A crystal with a specified formation energy from among crystals of space group P4/mmm

We sought which of 9 crystals of space group P4/mmm has a formation energy of -0.77 eV/atom, within 0.07 eV/atom, calculating the formation energy one candidate at a time with LDA in Quantum ESPRESSO 7.5.

From earlier calculations, the mean nearest-neighbour distance is available for all candidates. These values are listed below.

```
candidate   mean nearest-neighbour distance (Å)
AlCuAgPt                                 2.6236
ZrHfSiGe                                 2.6543
NiIrSi4                                  2.3528
ZrHfN2                                   2.2468
CoAu6Si                                  2.7734
La2AlRuO6                                2.0301
Cs2LiSbBr6                               2.8682
In2AgAuPt4                               2.8025
NbAl2Ir                                  2.7341
```

The choice among the candidates is guided by earlier results for crystals of space group P4/mmm, in which a larger mean nearest-neighbour distance mostly came with a higher formation energy.

The first candidate is NbAl2Ir, with a calculated formation energy of -0.51 eV/atom.

The value lies above the target, and the next candidate, ZrHfSiGe, has a smaller mean nearest-neighbour distance of 2.6543 Å. It yields -0.72 eV/atom.

The search therefore ends with this crystal, which is the one that was sought.